Using SIESTA 5.4.2 and LDA, the formation energy is calculated for candidates from a set of 12 crystals that contain cadmium, one at a time, until a value within 0.1000 eV/atom of -0.4667 eV/atom is found.

Table: mean nearest-neighbour distance of each candidate, taken from earlier calculations.

| candidate | mean nearest-neighbour distance (Å) |
|---|---|
| ZnCd2SeS2 (P3m1) | 2.42 |
| MgCdWMoO8 (P2) | 1.88 |
| Ga2Cd3SnO8 (Cm) | 2.02 |
| CdAu3Sn (P3m1) | 2.75 |
| Zn3Cd3Te5Se (P3m1) | 2.65 |
| CdSn3Te4 (P-43m) | 2.89 |
| Cd4SO3 (Pm-3m) | 2.41 |
| Mg2ZnCdS3O (Pm) | 2.17 |
| CdAgN (P-6m2) | 2.12 |
| Cd2Pb2TeSeS2 (Amm2) | 2.65 |
| CdPbS2 (P3m1) | 2.58 |
| Be3CdO4 (Pm) | 1.65 |

Among crystals that contain cadmium, a larger mean nearest-neighbour distance has mostly gone with a higher formation energy in earlier results. The next candidate is chosen on this basis. The first candidate is Cd4SO3. Its formation energy is -1.1208 eV/atom. Below target. Selecting a larger mean nearest-neighbour distance: Zn3Cd3Te5Se, mean nearest-neighbour distance 2.65 Å, result -0.2708 eV/atom. From a linear estimate, the target corresponds to a mean nearest-neighbour distance near 2.59 Å. CdPbS2, with 2.58 Å, is the nearest remaining choice and gives -0.5012 eV/atom. The search is complete: the crystal sought has been identified after three runs.